Calculations with SevenNet-0, run in SevenNet, are used to find the biaxial strain in the (001) plane that brings the volume per atom of LiBr (rock salt) to 21.6 Å³, allowing 0.1 Å³ either way. Only certain settings are open to the calculations here, namely -1, 0, +1 and +2 %.

The first run, at -1 %, gives 21.0 Å³.
At this point the value is too low. It is well established that stretching a crystal usually gives it more volume, so +1 % is the sensible next step. It gives 21.4 Å³.
A straight line through the last two runs reaches the target at about +2.0 %. The nearest available setting is +2 %, which gives 21.6 Å³.
This falls within the tolerance of the target, and the search ends after three runs.

For reference, all the runs are gathered in the table that follows, in the order they were made.

```
strain (%)	volume per atom (Å³)
-1	21.0
1	21.4
2	21.6
```